This search goes through 10 films with (010) faces one at a time, calculating the ionisation energy with HSE06 in VASP, until one reaches 5.585 eV within 0.100 eV. These runs used structures relaxed previously with LDA.

From earlier work, the band gap of each candidate is as follows.

```
candidate        crystal structure    film  band gap (eV)
NbAlO4(010)                   Cmmm   9.7 Å            2.9
KNO3(010)                     Pnma   5.3 Å            5.5
BaZn2As2(010)                 Pnma   8.4 Å            1.5
Ge5Te4S(010)                    Cm   8.1 Å            1.0
Bi3SbTe5Se(010)                 Cm   8.6 Å            0.8
In3As2P(010)                  Imm2  12.7 Å            1.6
TiO2(010)                     Pnma   7.4 Å            5.0
AlIn2As2P(010)                  Cm   8.3 Å            1.9
SiSe2O6(010)                P2_1/c   6.5 Å            3.8
ScInCu2O4(010)                C2/m   6.4 Å            2.1
```

The choice is steered by earlier results for films with (010) faces, in which band gap and ionisation energy mostly rise together, a larger band gap going with a higher ionisation energy.

Starting with Ge5Te4S(010): 4.851 eV. Below target, hence a candidate with a larger band gap: In3As2P(010), with 1.6 eV, giving 5.316 eV. On a straight line through the last two results, the target would lie at a band gap of roughly 1.9 eV. Among the remaining candidates AlIn2As2P(010) comes closest, with 1.9 eV. It gives 5.616 eV. This is the crystal we were looking for, so the search stops here.